# Screening crystals that contain hydrogen by minimum direct gap

Here the search runs over crystals, not settings: 8 crystals that contain hydrogen, each calculated in turn with HSE06@PBE in GPAW 26.7.0, until one has a minimum direct gap of 5.8 eV within 0.1 eV. All structures had first been relaxed with a separate method, r2SCAN+D3(BJ).

Here are the candidates with their known mean atomic mass:

```
candidate   structure  mean atomic mass (u)
MgCdH4O4         C2/m                  20.5
H2O            P4_2nm                   6.0
H2SO3              P1                  13.7
Si2H2O3           R-3                  15.2
H2Se           P4_2nm                  27.0
PHF2       P2_12_12_1                  17.5
TeH2O4     P2_12_12_1                  27.7
H2S            P4_2nm                  11.4
```

We can use a trend from earlier results: in crystals that contain hydrogen, a higher mean atomic mass usually comes with a smaller minimum direct gap.

First comes TeH2O4: 3.5 eV. This lies below the target. A crystal with a lower mean atomic mass comes next, namely PHF2 (17.5 u), and the result is 4.3 eV. The result is below the target, so we move to a lower mean atomic mass. The crystal H2S, at 11.4 u, gives 5.8 eV. That matches 5.8 eV closely enough, and we have found our crystal.